The question was which of 9 crystals that contain aluminium came to a minimum direct gap of 1.14 eV, within 0.10 eV. Candidates were calculated one after the other with PBEsol+D3(BJ) in PySCF. Geometry: relaxed with PBEsol prior to the calculations recorded here.

Candidates, with their mean atomic mass already known:

| candidate | mean atomic mass (u) |
|---|---|
| AlGa2As3 (P3m1) | 65.20 |
| AlGa2Sb3 (P3m1) | 88.62 |
| GaAlN2 (P3m1) | 31.18 |
| AlGaIn2S6 (P-6m2) | 51.87 |
| GaAlAs2 (P3m1) | 61.64 |
| Al3Ga2InN6 (P3m1) | 34.94 |
| AlP (wurtzite) | 28.98 |
| GaAlP2 (P3m1) | 39.66 |
| AlP (zinc blende) | 28.98 |

Previous results for crystals that contain aluminium had shown that the minimum direct gap was mostly smaller where the mean atomic mass was higher. This was used to pick candidates.

Run 1 was on GaAlN2. The minimum direct gap came to 2.80 eV. Too high, so a crystal with a higher mean atomic mass was taken next: GaAlAs2 (mean atomic mass 61.64 u). It gave 0.65 eV. From a straight line through the last two points, the target lay at a mean atomic mass of about 54.70 u. AlGaIn2S6, at 51.87 u, was the closest match left, and it gave 0.30 eV. AlGaIn2S6 went the wrong way, against the rule of thumb. The mean atomic mass evidently did not decide the result alone. Continued. Result too low. Moved to a lower mean atomic mass with Al3Ga2InN6 (34.94 u): 1.14 eV. The value fell within the tolerance, so the search ended with this crystal.